Question: which of 10 crystals of space group P3m1 reaches an effective hole mass of 0.15 mₑ, within 0.02 mₑ? I compute candidates one by one using LDA in SIESTA 5.4.2. Earlier calculations supply the following minimum direct gaps for the candidates.

| candidate | minimum direct gap (eV) |
|---|---|
| NaLi5As2 | 1.4 |
| NaLi5Sb2 | 1.5 |
| MgHg2S3 | 0.3 |
| ZrSiC2 | 0.7 |
| Zn2TeSe | 0.5 |
| NaLi5Bi2 | 0.7 |
| AlIn3N4 | 0.4 |
| Li3Ag3BrCl5 | 1.5 |
| Al5GaN6 | 3.8 |
| Al4AsP3 | 2.0 |

Guide for the choice: in earlier results for crystals of space group P3m1, crystals with a larger minimum direct gap have mostly had a larger effective hole mass. I start with Al4AsP3, which gives 0.37 mₑ. That is too high, so I turn to a crystal with a smaller minimum direct gap: ZrSiC2, at 0.7 eV. It gives 0.53 mₑ. The result of ZrSiC2 moved away from the target, against the rule of thumb, so the minimum direct gap is not all that counts. The next candidate, MgHg2S3, has a smaller minimum direct gap of 0.3 eV and gives 0.14 mₑ. This crystal fits the requirement. Search complete.